At what share of Pt replaced by Pd does the density of SrPt5 (P6/mmm) reach 11.4 g/cm³, to within 0.3 g/cm³? Calculations with PBEsol in GPAW 26.7.0 answer the question. Any answer has to come from a short list, since runs are available at 0, 20, 60, 80 and 100 % and nowhere in between.

Starting at 20 %, we obtain 14.8 g/cm³. The result lies above the target. To learn which way to move, we need a second point, so the next run is at 80 %. It comes out at 10.8 g/cm³. Since the results at 20 % and 80 % bracket the target, we try 60 %, which sits between them, and obtain 12.2 g/cm³. No available setting hits the target. The neighbouring settings 60 % and 80 % bracket 11.4 g/cm³, yet both miss it by more than the tolerance allows. The nearest result comes from 80 %, with 10.8 g/cm³. Interpolating linearly between them puts the target at roughly 71 %.